I wanted the pressure at which Ti3Bi4O12 (C2/m) has a mean nearest-neighbour distance of 1.9984 Å, to within 0.0004 Å. To find it, I ran PBE in VASP 6.6.1. The only settings available for runs are 0, 4, 8 and 12 GPa.

I started at 0 GPa, which gives 2.0004 Å. The result so far is too high. Since pressure usually brings the atoms closer together, I moved to 8 GPa, which gives 1.9965 Å. The linear estimate from the last two points is about 4.1 GPa. I ran the closest available setting, 4 GPa, and got 1.9986 Å. That is within the tolerance, so the search ends here.